**NaCNO (R3m): pressure required for a given volume per atom**

This report covers a search for the pressure that gives NaCNO (R3m) a volume per atom of 12.348 Å³ within 0.100 Å³, based on PBEsol calculations in Quantum ESPRESSO. The search is confined to 0, 2.5, 5 and 7.5 GPa, since runs are possible at these settings only.

Starting at 0 GPa, the result is 14.274 Å³. The result so far is too high, and pressure lowers the volume per atom. On that basis the search continues with 2.5 GPa, which returns 13.120 Å³. Fitting a straight line to the last two results puts the target near 4.2 GPa. A run at 5 GPa, the nearest available setting, yields 12.344 Å³. That meets the target of 12.348 Å³ within the set tolerance, so no further runs are needed.